### Which of the crystals of space group Pmc2_1 that contain fluorine comes closest to the wanted formation energy

Which of 12 crystals of space group Pmc2_1 that contain fluorine has a formation energy of -2.386 eV/atom, within 0.030 eV/atom? The formation energy is calculated with PBE+U in VASP, one candidate at a time. Known values of mean atomic mass for the candidates are listed below.

| candidate | mean atomic mass (u) |
|---|---|
| Cs2VCrF10 | 39.91 |
| CsVF5 | 39.83 |
| KVF5 | 26.43 |
| RbKMn2F10 | 30.32 |
| MnTl4BiF9 | 83.49 |
| CsRbV2F10 | 36.45 |
| MnInTl4F9 | 77.22 |
| Li2VTl3F9 | 56.60 |
| K2MnCrF10 | 26.79 |
| Rb2VCrF10 | 33.13 |
| CsMnF5 | 40.41 |
| RbKCr2F10 | 29.90 |

In earlier results for crystals of space group Pmc2_1 that contain fluorine, the mean atomic mass and the formation energy mostly rise together: a higher mean atomic mass comes with a higher formation energy. The search uses this.

The first candidate is Rb2VCrF10. Its formation energy comes out as -3.028 eV/atom. To raise the value, a candidate with a higher mean atomic mass is taken: MnInTl4F9, at 77.22 u. The result is -2.413 eV/atom. This crystal is the one sought, and the search ends.